Using PBEsol in VASP 6.6.1, we searched for the biaxial strain in the (0001) plane at which the mean nearest-neighbour distance of VMoN2 (P3m1) came to 2.075 Å, within 0.001 Å. For this question, the available settings were -1.5, -1, -0.5 and 0 %, and each run used one of these values.

At -0.5 %, the first calculation gave 2.084 Å. At this point the value was too high. From physics, stretching a crystal usually moves its atoms apart. Following this, -1.5 % was run next and gave 2.075 Å. This met the target of 2.075 Å within the tolerance, so the search was complete.